# LuB2 (P6/mmm): determination of the share of Lu replaced by Zr that yields a target volume per atom

The share of Lu replaced by Zr at which the volume per atom of LuB2 (P6/mmm) equals 10.865 Å³ within 0.040 Å³ is sought. Calculations are carried out with PBEsol in ABINIT 10.8.3. Runs are restricted to the settings 0, 33.3, 66.7 and 100 %.

The initial setting is 66.7 %, for which the calculation gives 10.294 Å³. With the value too low and the direction unknown, the next run is placed at 33.3 %, where 10.552 Å³ is found. Moving on in the same direction, a run at 0 % is made, giving 10.844 Å³. With this result inside the tolerance, the search is complete after three runs.